The question is which shear strain between [11-20] and [1-100] gives BN (P6_3/mmc) an exciton binding energy of 0.74 eV, with a tolerance of 0.01 eV. Runs with HSE06+BSE in VASP settle it. All structures enter these calculations after a prior relaxation with r2SCAN+rVV10. The setting must come from the list 0, +2.25, +4.5 and +6.75 %, as these are the only values at which a run is possible.

We begin at +2.25 % and obtain 0.76 eV.

We are above the target but cannot yet tell which way to move, so we calculate at 0 % as well. This gives 0.80 eV.

Since the last change leads the wrong way, the next run goes to +4.5 % on the other side. It yields 0.73 eV.

Here the result reaches the target of 0.74 eV within the tolerance, and the search ends.

To reach exactly 0.74 eV, interpolation between the runs suggests about +3.75 %.